The task is to pick, from 12 crystals of space group P1 that contain phosphorus, one with a mean nearest-neighbour distance of 2.520 Å, allowing 0.007 Å either way. The mean nearest-neighbour distance of each candidate is calculated with PET-MAD-S 1.6+D3(BJ) in UPET, one at a time. The mean atomic mass is already known for every candidate and is listed in the table below.

| candidate | mean atomic mass (u) |
|---|---|
| TaNbP2 | 83.95 |
| Al2Ga8Sb6AsP3 | 75.51 |
| Al2Ga8Sb6As3P | 79.90 |
| AlGa4Sb3AsP | 77.71 |
| AlGa3In2As5P | 72.61 |
| Al2Ga4As3P3 | 54.21 |
| Ga2In2Sb2AsP | 89.81 |
| Ga6In6Sb9As2P | 99.33 |
| AlGa6InAs4P4 | 61.48 |
| Ga6In6Sb9AsP2 | 97.50 |
| AlGa3In2As3P3 | 65.29 |
| AlGa3In2AsP5 | 57.97 |

A useful guide here comes from earlier results for crystals of space group P1 that contain phosphorus. In these, a higher mean atomic mass is mostly found together with a larger mean nearest-neighbour distance, and we chose candidates accordingly. We begin the search with AlGa3In2As3P3 and obtain a mean nearest-neighbour distance of 2.412 Å. That is too low. The next candidate should have a higher mean atomic mass, so we choose TaNbP2, with 83.95 u, and obtain 2.517 Å. This is the crystal we were looking for, so the search ends here after two runs.